Which biaxial strain in the (001) plane brings Ge (diamond) to the desired density

Using LDA in GPAW, I searched for the biaxial strain in the (001) plane at which the density of Ge (diamond) equals 5.396 g/cm³, within a tolerance of 0.010 g/cm³. Only the settings 0, +1.2, +2.4 and +3.6 % can be run, and no values in between.

The first run, at +3.6 %, gave 5.184 g/cm³. It is known that stretching a crystal usually lowers its density. As the value was too low, the next run used +1.2 %, and the result was 5.326 g/cm³. On a straight line through the two latest runs, the target falls at about 0.0 %. The run at 0 %, the closest available, gave 5.402 g/cm³. With this result the target is met within the tolerance, after three runs.